## Finding the pressure at which P (Cmce) reaches a chosen minimum optical phonon frequency

We want to find the pressure at which P (Cmce) has a minimum optical phonon frequency of 71.4 cm⁻¹, within 1.0 cm⁻¹. The runs are done with PBE+D3(BJ), using VASP. We should keep in mind that runs can only be made at the following settings: 0, 0.5, 1 and 2 GPa.

We begin at 0 GPa and obtain 93.8 cm⁻¹.

With the first run at one end of the range and its value too high, there is only one direction left to search. 1 GPa comes next and yields 85.4 cm⁻¹.

We are closer, though not yet there. Continuing to 2 GPa, we find 70.9 cm⁻¹.

That lies within the tolerance of the target, so the search ends here.